Which of 10 crystals that contain nitrogen has a density of 7.521 g/cm³, within 0.200 g/cm³? This is answered by calculating the density of one candidate at a time, with PBEsol in VASP.

The search uses the mean atomic mass of each candidate, already known and given in this table.

```
candidate      structure  mean atomic mass (u)
Ga3InN4               Cm                  47.5
Ga5BP2N4            P3m1                  39.8
GaAlN2              Ima2                  31.2
V2SiS2N2           P-6m2                  31.7
HfNb2Mo2N5          I4mm                  62.6
In2PN             Pmc2_1                  68.7
Mg2ZnAl2Si3N8         Pm                  22.8
Ti2Mo2CN            Cmmm                  52.3
GaCN2           P6_3/mmc                  27.4
Hf2TaN3               Cm                  96.7
```

Among crystals that contain nitrogen, earlier results suggest that a higher mean atomic mass mostly goes with a higher density. The search uses this to choose the next candidate. First, V2SiS2N2 is calculated. Its density is 4.643 g/cm³. Too low, so the next choice is Ti2Mo2CN, whose mean atomic mass is higher (52.3 u). The result is 7.079 g/cm³. A linear estimate from the last two results places the target near a mean atomic mass of 56.0 u. The closest remaining candidate is HfNb2Mo2N5, at 62.6 u. It gives 9.907 g/cm³. The search ends here without a match. Judging by the results so far and by the rule that guided the search, the wanted crystal should have a mean atomic mass between 52.3 u and 62.6 u, but none of the untried candidates lies in that range. The closest result was that of Ti2Mo2CN, at 7.079 g/cm³.